Calculations with SevenNet-l3i5, performed in SevenNet 0.13.0, are used to determine the strain along [0001] under uniaxial stress at which Si3N4 (P6_3/m) attains a volume per atom of 10.547 Å³, to within 0.005 Å³. The set of settings at which calculations were possible is limited to -1.5, -1, -0.5 and 0 %.

At 0 %, the initial run yields 10.614 Å³. The value obtained so far is too high. Since stretching a crystal usually gives it more volume, the next run uses −0.5 %, which gives 10.581 Å³. A linear estimate from the last two runs places the target near −1.02 %. The closest setting that can be used is −1 %, and there the value is 10.547 Å³. The result is therefore within the tolerance, and the search concludes.